This section searches 13 films with (11-20) faces for an ionisation energy of 7.39 eV, within 0.10 eV. Calculations are done individually with GPAW, using HSE06@PBE. All calculations used geometries relaxed beforehand with PBEsol.

Values of band gap for each candidate, from earlier calculations, are listed below.

```
candidate          crystal structure                    film  band gap (eV)
Na2Li2TeSe(11-20)                R3m                   9.4 Å          2.980
MgCdSeS(11-20)                   R3m                   6.2 Å          3.051
Al2BAs3(11-20)                  P3m1                   7.6 Å          1.468
BN(11-20)                   wurtzite                  12.7 Å          5.437
AlGa2SbP2(11-20)                   –  8 Å, Sb at the surface          1.466
Cs2PtC2(11-20)                 P-3m1                   8.4 Å          1.468
GaN(11-20)                      R-3m                   9.4 Å          1.365
AlGa2N3(11-20)                  P3m1                   4.7 Å          2.573
MgZnSe2(11-20)                  P3m1                   6.1 Å          3.464
YAlO3(11-20)                    P3m1                   5.0 Å          5.046
CdPbSeS(11-20)                   R3m                   8.0 Å          2.216
SnC(11-20)                  wurtzite         8.9 Å, H-capped          3.038
In2AsP(11-20)                   P3m1                   4.2 Å          2.484
```

The selection uses a trend from earlier results for films with (11-20) faces: where the band gap is larger, the ionisation energy is mostly higher.

The search starts with AlGa2N3(11-20), which gives 6.34 eV. Too low. Moving to a larger band gap, the next run is MgCdSeS(11-20) (band gap 3.051 eV), with a result of 6.48 eV. The result falls short of the target. The next candidate has a larger band gap: YAlO3(11-20) (5.046 eV), which gives 7.34 eV. This is the required crystal. The search is complete after three runs.